## Selecting among crystals of four elements by their maximum zone-centre phonon frequency without LO shift

This page records a search among 13 crystals of four elements for a maximum zone-centre phonon frequency without LO shift of 268.69 cm⁻¹ (tolerance 8.00 cm⁻¹). Each candidate was calculated individually with r2SCAN as implemented in GPAW. For every candidate, the mean atomic mass is known beforehand and given below.

\begin{tabular}{lrr}
\hline
candidate & structure & mean atomic mass (u) \\
\hline
AlInSbAs & Pmm2 & 85 \\
TaCd2SbAs4 & Pmm2 & 103 \\
Al4SbAs2P & I-42m & 51 \\
Pb4TeSeS2 & P3m1 & 137 \\
CdAg2SiS4 & I-42m & 61 \\
Cu2ZnSnSe4 & I-42m & 78 \\
In4SbAs2P & I-42m & 95 \\
Ca3Ag3AsP2 & P-6 & 65 \\
Cd3TeSeS & P3m1 & 96 \\
Zn3CdTeS3 & P3m1 & 67 \\
Mg3HgSe2S2 & P3m1 & 62 \\
InCd2AgSe4 & I-42m & 95 \\
ZnCdTeSe & Pmm2 & 96 \\
\hline
\end{tabular}

Earlier results for crystals of four elements show that those with a higher mean atomic mass mostly have a lower maximum zone-centre phonon frequency without LO shift. This tendency guides the choice of the next candidate.

1. The search begins with AlInSbAs, which gives 329.90 cm⁻¹.
2. The next candidate is TaCd2SbAs4, selected for its higher mean atomic mass of 103 u, since the previous value was too high. Its result is 270.67 cm⁻¹.

This is the crystal that was looked for, and the search concludes after two runs.